Looking through crystals that contain nickel for a given mean nearest-neighbour distance

We look among 10 crystals that contain nickel for one with a mean nearest-neighbour distance of 2.01 Å, within 0.02 Å. The mean nearest-neighbour distance is calculated with MACE-MPA-0 in MACE, one candidate after another. As a guide, the following table lists the known mean atomic mass of each candidate.

| candidate | mean atomic mass (u) |
|---|---|
| CoNiPd2Si4 (Pm) | 55 |
| Ni2PtRuGe4 (Pm) | 88 |
| CrNi6Mo (P2_1/m) | 63 |
| In2Ni2SnSb (P-4m2) | 98 |
| FeNi2Ir3Si3 (P3m1) | 93 |
| Ni2C (I4/mcm) | 43 |
| LaNi4Pd (Cmmm) | 80 |
| ZrInNi4 (F-43m) | 73 |
| MnNiSb (half-Heusler) | 78 |
| NiF2 (P4_2/mnm) | 32 |

To guide the choice, we rely on earlier results for crystals that contain nickel: in these, a higher mean atomic mass is mostly found together with a larger mean nearest-neighbour distance. The first candidate is Ni2PtRuGe4. Its mean nearest-neighbour distance is 2.44 Å. This is too high, so the next candidate should have a lower mean atomic mass. We take Ni2C, with a mean atomic mass of 43 u, and obtain 2.09 Å. Drawing a straight line through the last two results, we expect the target near a mean atomic mass of 33 u. The closest remaining candidate is NiF2 (32 u), which yields 2.02 Å. This value lies within the tolerance of the target, so this crystal is the one we were looking for.